How the volume per atom of Zr4Pd3PtSi4 (Pm) depends on share of Si replaced by Ge

I ran PET-OMat-S in UPET to find the share of Si replaced by Ge at which Zr4Pd3PtSi4 (Pm) reaches a volume per atom of 17.20 Å³. The tolerance was 0.04 Å³. Any run would have to use one of 0, 25, 50, 75 and 100 %.

At 25 %, the first result is 16.79 Å³. The result falls short of the target. One run can't tell me which way to move, so I tried 0 % as well. It came out at 16.59 Å³. Drawing a straight line through the last two points puts the target near 76 %. The nearest setting I can use is 75 %. It gives 17.19 Å³. This is close enough to 17.20 Å³. The search ends after three runs.